Finding the wanted maximum zone-centre phonon frequency without LO shift among crystals of space group P2/m

Among 13 crystals of space group P2/m, I look for one with a maximum zone-centre phonon frequency without LO shift of 631.51 cm⁻¹, within 30.00 cm⁻¹, calculating one candidate at a time with MACE-MPA-0+D3(BJ) in MACE.

For each candidate, the mean atomic mass is already known. The table gives it.

| candidate | mean atomic mass (u) |
|---|---|
| GaCuBr4 | 75 |
| Bi4Te3S3 | 131 |
| Mg4ZrSnO8 | 31 |
| TlCu7O4 | 59 |
| As4Te4SeS | 92 |
| ZrPtS4 | 69 |
| Bi4Te4SeS | 146 |
| HfTeSe | 128 |
| ZrHf2SnS8 | 69 |
| ZrSi2GeO8 | 29 |
| Sb4Te4SeS | 111 |
| HfSi2GeO8 | 36 |
| NaCu7O4 | 44 |

Earlier results for crystals of space group P2/m show that those with a higher mean atomic mass mostly have a lower maximum zone-centre phonon frequency without LO shift, and I use that to guide the choice.

My first calculation is for GaCuBr4 and gives 218.44 cm⁻¹. Since the result lies below the target, I pick ZrSi2GeO8, whose mean atomic mass is lower at 29 u. It gives 859.68 cm⁻¹. Going by a straight line through the last two results, the target lies near a mean atomic mass of 45 u. The closest remaining candidate is NaCu7O4, at 44 u, which gives 637.11 cm⁻¹. That is within the tolerance, so this is the crystal the search was for.